Finding the biaxial strain in the (100) plane that gives TaW3Se3S5 (Cm) its target strain normal to the plane

The question for TaW3Se3S5 (Cm) is at which biaxial strain in the (100) plane its strain normal to the plane reaches 0.39 %, within 0.07 %. We answer it with r2SCAN+D3(BJ) calculations in VASP 6.6.1. Keep in mind that the calculations can only be done at -2, -1, +1 and +2 %.

Our first run is at −2 %. It comes out at 0.71 %. So far the result is too high. We know that a crystal that is stretched in a plane usually gets thinner across it, so that points to −1 % as the next setting. It gives 0.37 %. That result is within the tolerance, which wraps up the search after two runs.